Goal: find which of 8 crystals of two elements has a mean nearest-neighbour distance of 2.26 Å, within 0.02 Å. We calculate the mean nearest-neighbour distance one candidate at a time with PBE in VASP 6.6.1. The candidates with their known mean atomic mass:

| candidate | structure | mean atomic mass (u) |
|---|---|---|
| V2N | R-3m | 38.63 |
| Zn8Co5 | I-43m | 62.90 |
| InAu | rock salt | 155.89 |
| Ta2Ga | P6_3/mmc | 143.87 |
| Au3Pd | Cu3Au type | 174.33 |
| Si9C | I-4m2 | 26.48 |
| CdSe | rock salt | 95.69 |
| MgMo | CsCl type | 60.13 |

The choice is guided by earlier results for crystals of two elements, where a higher mean atomic mass mostly came with a larger mean nearest-neighbour distance.

Run 1 is Au3Pd, and the mean nearest-neighbour distance comes out as 2.90 Å.

Too high, so we chose Zn8Co5, with a lower mean atomic mass of 62.90 u. It gives 2.50 Å.

The last result is above the target, so the search moves to a lower mean atomic mass. Si9C, with 26.48 u, gives 2.26 Å.

That settles it: this is the crystal we were looking for.